My question here is which of 10 indium-doped crystals that contain phosphorus reaches a substitution energy of 1.20 eV, with a tolerance of 0.05 eV. I answered it by calculating candidates one after another with MACE-MPA-0 in MACE 0.3.16. I begin with the change in volume per atom of the candidates, known from earlier calculations and given in the table below.

```
candidate	crystal structure	defect	change in volume (%)
CdSnP2	R3m	In-doped, cell of 28 atoms	0.139
AlGaAsP	R3m	In-doped, cell of 28 atoms	1.792
AlGa3P4	Amm2	In-doped, cell of 32 atoms	1.663
Ga6Sb2AsP3	C2	In-doped, cell of 36 atoms	1.383
ZnCdGe2P4	I-4	In-doped, cell of 32 atoms	0.378
MoP	WC type	In-doped, cell of 36 atoms	1.397
NaCdP	P6_3mc	In-doped, cell of 24 atoms	-1.853
Pd5SnP	P4/mmm	In-doped, cell of 28 atoms	-0.062
Al2AsP	R3m	In-doped, cell of 28 atoms	1.674
Al3Ga3As4P2	P3m1	In-doped, cell of 36 atoms	1.313
```

Among indium-doped crystals that contain phosphorus, a larger change in volume per atom has mostly gone together with a higher substitution energy in earlier results, and I let this guide my choice.

1. A first calculation, for In-doped MoP, gives 3.65 eV.
2. The result is above the target. Moving to a smaller change in volume per atom, I took In-doped Pd5SnP, at -0.062 %, which gives -0.10 eV.
3. From the last two results, a linear estimate gives a change in volume per atom of about 0.444 % for the target. The candidate left with the closest change in volume per atom is In-doped ZnCdGe2P4 (0.378 %), and it gives 0.23 eV.
4. Too low. The next choice is therefore In-doped Ga6Sb2AsP3, with a larger change in volume per atom of 1.383 %. Its result is 0.43 eV.

The search therefore ends without a match. Taken together with the rule I followed in choosing candidates, the results so far place the wanted crystal at a change in volume per atom between 1.383 % and 1.397 %, yet none of the candidates I have not tried falls in that interval. The nearest result came from In-doped Ga6Sb2AsP3, at 0.43 eV.